The aim is to find the pressure at which Ba2ScCu3O7 (Pmmm) has a density of 6.463 g/cm³, to within 0.020 g/cm³. I use PBEsol in the unnamed code. I can run calculations only at the following settings: 0, 2, 4 and 8 GPa.

At 0 GPa, the result is 6.367 g/cm³.

So far the result is too low. Because pressure raises the density, the next run used 2 GPa. It gives 6.466 g/cm³. The value is close enough to 6.463 g/cm³, so I end the search after two runs.